At what biaxial strain in the (100) plane does the density of VW3Si6Ge2 (Cm) reach 8.90 g/cm³ within 0.03 g/cm³? Runs with PBEsol in CP2K settle this. Calculations are available only at -2, -1, 0, +1 and +2 %, so the answer must be chosen from these settings.

The first run, at 0 %, gives 9.21 g/cm³. The value so far is too high. Since stretching a crystal usually lowers its density, the next run uses +1 %, which gives 9.06 g/cm³. A straight line through the two latest results gives about +2.1 % for the target. The nearest available setting, +2 %, yields 8.92 g/cm³. The result is within the tolerance, which ends the search after three runs.